The question is at which strain along [001] under uniaxial stress the maximum zone-centre phonon frequency without LO shift of SnSe (rock salt) reaches 60.3 cm⁻¹, within 1.0 cm⁻¹. This can be answered with calculations using PBEsol in the unnamed code. Of all the settings one might want, only -1.5, -0.75, 0, +0.75 and +1.5 % can actually be computed.

The first run, at −0.75 %, gives 50.1 cm⁻¹. Since the result is too low and a single run cannot tell the direction, I checked +0.75 % as well. The result there is 36.9 cm⁻¹. The linear estimate from the last two runs is about −1.91 %. The nearest setting I can use is −1.5 %, and it gives 60.4 cm⁻¹. That falls within the tolerance around the target, which ends the search.